Strain along [0001] under uniaxial stress and the Fermi velocity of WMoN2 (P-3m1)

Target: a Fermi velocity of 7.255 ×10⁵ m/s ± 0.006 ×10⁵ m/s for WMoN2 (P-3m1), by adjusting the strain along [0001] under uniaxial stress. Calculations: PBE, CP2K. Settings available for runs: 0, +0.5, +1 and +1.5 %. Intermediate values are not covered.

The search begins at 0 %, with a result of 7.289 ×10⁵ m/s. +0.5 % is tried next and gives 7.258 ×10⁵ m/s. It was the only direction left, because the first run used an extreme setting and its value was too high. This is within the tolerance, so the search ends.